For Hf2N2O (Cm), the shear strain between [010] and [100] is to be found at which the mean nearest-neighbour distance equals 2.095 Å within 0.001 Å. To this end, a series of calculations is performed in UPET 0.3.1 with PET-OMAD-S. Runs were possible at 0, +2.25, +4.5 and +6.75 % only, and the discussion below is confined to these settings.

As a starting point, the calculation at 0 % gives 2.099 Å. An extreme setting was chosen for the first run, and the result exceeds the target. Consequently the search is confined to one side of the range. The next run, at +4.5 %, returns 2.092 Å. A straight line through the last two results reaches the target at about +2.6 %. The nearest available setting is +2.25 %, which gives 2.095 Å. The result agrees with the target of 2.095 Å to within the tolerance, so no further runs are required.